## Adjusting biaxial strain in the (100) plane to reach a target density in Ta2WCN2 (Amm2)

For Ta2WCN2 (Amm2), the biaxial strain in the (100) plane is varied until the density comes to 14.77 g/cm³ within 0.03 g/cm³, with each run calculated by PBEsol in the unnamed plane-wave code. For now, the runs are limited to the settings 0, +0.8, +1.6 and +2.4 %.

The search begins at 0 %, which gives 15.38 g/cm³. Our value at this stage is too high, and stretching a crystal usually lowers its density. The next setting is therefore +1.6 %, with a result of 14.98 g/cm³. Following a linear estimate from the last two results, the target lies near +2.44 %, so the next run is at +2.4 %. It gives 14.78 g/cm³. The search is complete after three runs, since the value meets the tolerance.